Selection of a crystal from crystals of space group P-6m2 that contain carbon by its bulk modulus

The question is which of 8 crystals of space group P-6m2 that contain carbon has a bulk modulus of 144.5 GPa, within 6.0 GPa. The bulk modulus is calculated for one candidate at a time with PBE in the unnamed code.

The following table lists the previously calculated volume per atom of each candidate.

\begin{tabular}{lr}
\hline
candidate & volume per atom (Å³) \\
\hline
TiNb3C2N2 & 10.7 \\
TaNb2C3 & 11.6 \\
HfNb3C2N2 & 11.2 \\
TiNbInC & 15.5 \\
Nb4PC2S & 13.7 \\
SiC & 11.1 \\
Ge3C & 18.0 \\
Nb3CN2 & 11.1 \\
\hline
\end{tabular}

For crystals of space group P-6m2 that contain carbon, earlier results show that a larger volume per atom mostly goes with a lower bulk modulus. This was used to guide the choice.

Starting with Ge3C, a value of 75.0 GPa is found. As the result is below the target, TiNbInC was chosen next for its smaller volume per atom (15.5 Å³). This gives 145.8 GPa. With the target of 144.5 GPa matched within tolerance, the search ends at this crystal after two runs.